### Pressure needed for a given lattice parameter a in La2ScAlO6 (P4/mmm)

This search looks for the pressure at which the lattice parameter a of La2ScAlO6 (P4/mmm) comes to 5.4450 Å, to within 0.0040 Å. PBEsol calculations, run in VASP. Only 0, 2.5, 5, 7.5 and 10 GPa are open for calculation.

Starting at 0 GPa: 5.4816 Å. Current result: too high. Because pressure usually shortens the lattice parameters, 2.5 GPa is the setting to try next. The run gives 5.4589 Å. The last two runs put the target at about 4.0 GPa on a straight line. The closest setting, 5 GPa, gives 5.4371 Å. 2.5 GPa and 5 GPa are adjacent settings whose results enclose 5.4450 Å. Neither is within tolerance, so the search stops without a match. 5 GPa is nearer, at 5.4371 Å. By linear interpolation the target would be reached at about 4.1 GPa.